We look for the pressure that brings the mean nearest-neighbour distance of HgSe (rock salt) to 2.8762 Å, allowing a deviation of 0.0040 Å. Each run uses optB88-vdW in Quantum ESPRESSO. Only the settings 0, 1.5, 3, 4.5 and 6 GPa are available for the runs, so the answer has to be one of these.

Starting at 0 GPa, we obtain 2.8978 Å. It is known that pressure usually brings the atoms closer together. Since the value so far is too high, this points the search toward 1.5 GPa, and that setting gives 2.8750 Å. The search is therefore complete after two runs, with the result within the tolerance.